## Tuning the density of SnPbO3 (I4/m) by biaxial strain in the (001) plane

This search looks for the biaxial strain in the (001) plane at which SnPbO3 (I4/m) has a density of 7.009 g/cm³, within 0.010 g/cm³. Each run uses SevenNet-l3i5 in SevenNet. Runs are available only at -3, -2, -1 and 0 %.

At -2 %, the first run gives 7.104 g/cm³. The last result was too high. The next setting was chosen on the side indicated by a known effect. That effect is that stretching a crystal usually lowers its density. With 0 %, the value is 6.923 g/cm³. From a straight line through the last two runs, the target lies at about -1.0 %. At -1 %, the nearest setting, the result is 7.012 g/cm³. No further runs are needed. The tolerance is met.

The runs are summarized in the table below. They appear in the order in which they were carried out.

```
strain (%)  density (g/cm³)
-2                    7.104
0                     6.923
-1                    7.012
```